Aim: find the pressure at which the volume per atom of NiRu3 (Immm) reaches 12.71 Å³, within 0.01 Å³. Calculations with PBEsol in GPAW answer this. The available settings are 0, 1.5, 3 and 4.5 GPa. No other setting can be run.

At 1.5 GPa, the first run gives 12.75 Å³.

The value is too high. We know that pressure lowers the volume per atom. So we move to 3 GPa. The result is 12.69 Å³.

The target 12.71 Å³ falls between two neighbouring settings, 1.5 GPa and 3 GPa. Neither result is within the tolerance. The search stops here. The nearest result comes from 3 GPa and is 12.69 Å³. Interpolating linearly, the target would be reached at about 2.5 GPa.